The aim is to find the biaxial strain in the (001) plane at which ZnCdTeSe (Pmm2) has a density of 5.59 g/cm³ within 0.01 g/cm³, using PBEsol calculations in VASP 6.6.1. Runs are available only at 0, +1, +2 and +3 %.

A first calculation at +1 % yields 5.66 g/cm³. The current value is too high, and stretching a crystal usually lowers its density. This points to +2 % as the next setting. It gives 5.62 g/cm³. A linear estimate from the last two runs puts the target near +2.8 %. The closest setting available is +3 %, and it yields 5.59 g/cm³. This is within the tolerance, and the search ends.